From 12 crystals that contain yttrium, find one with a minimum direct gap of 6.434 eV, to within 0.200 eV. Candidates are calculated singly with HSE06 in Quantum ESPRESSO. The crystal structures were relaxed beforehand with another method, PBEsol.

Known in advance is the mean atomic mass of every candidate:

```
candidate   structure  mean atomic mass (u)
CsRbNaYCl6      F-43m                  54.3
LaYO3            R-3c                  55.2
Y2O3            P-3m1                  45.2
KYO2             R-3m                  40.0
LaYScAlO6          R3                  39.6
YN          rock salt                  51.5
YF3              R-3c                  36.5
YF3         ReO3 type                  36.5
NaYS2            R-3m                  44.0
La2YAu3O6        C2/m                  87.8
La2YCu3O6        C2/m                  54.4
LuYO3            P3m1                  62.4
```

For crystals that contain yttrium, earlier results suggest that a higher mean atomic mass mostly comes with a smaller minimum direct gap. The candidates are picked with this in mind.

The first candidate is LaYO3, with a minimum direct gap of 5.787 eV. Below the target: a lower mean atomic mass is needed, and YN, at 51.5 u, gives 1.477 eV. Contrary to expectation, the value for YN lies further from the target. Clearly more than mean atomic mass matters, so the search goes on. To bring the value up, YF3 (R-3c) is taken next, since its mean atomic mass is lower (36.5 u). The result is 9.278 eV. Too high. Next is Y2O3, chosen for its higher mean atomic mass of 45.2 u, and it gives 6.196 eV. A straight line through the last two results puts the target at a mean atomic mass of about 44.5 u. Of the crystals left, NaYS2 comes nearest (44.0 u) and gives 4.135 eV. Against the rule of thumb, NaYS2 moved the value away from the target. The mean atomic mass alone does not decide, and the search goes on. Since the value is too low, the search moves to a lower mean atomic mass. The choice is LaYScAlO6 (39.6 u), which gives 6.270 eV. Here the crystal meets the target of 6.434 eV, and no further candidates need checking.